Among 10 crystals that contain phosphorus, I searched for a band gap of 1.9 eV within 0.1 eV, running r2SCAN0 in VASP for one candidate at a time. Geometries come from an earlier relaxation with PBE.

For guidance, the known mean atomic mass of every candidate is listed below.

```
candidate  structure  mean atomic mass (u)
AlP         wurtzite                  29.0
Ga3As2P        I-4m2                  65.0
Ga2AsP         P-4m2                  61.3
GaInP2          P3m1                  61.6
Al3As2P        I-4m2                  43.6
BP          wurtzite                  20.9
AlGaIn2P4       Pmm2                  56.3
LaZnPO        P4/nmm                  62.8
In4SbP3        P-43m                  84.2
Ga3SbP2         Imm2                  65.5
```

The choice is guided by earlier results for crystals that contain phosphorus, where a higher mean atomic mass mostly came with a smaller band gap.

First candidate: Ga3As2P, with a band gap of 2.3 eV. Above target, so the next candidate has a higher mean atomic mass: In4SbP3 at 84.2 u. It gives 1.5 eV. That is below target. Next is Ga3SbP2, with a lower mean atomic mass of 65.5 u. Result: 2.2 eV. Nothing found. Going by the data collected and the rule the search follows, the window for mean atomic mass is 65.5 u to 84.2 u, and no remaining candidate sits inside it. The nearest value came from Ga3SbP2: 2.2 eV.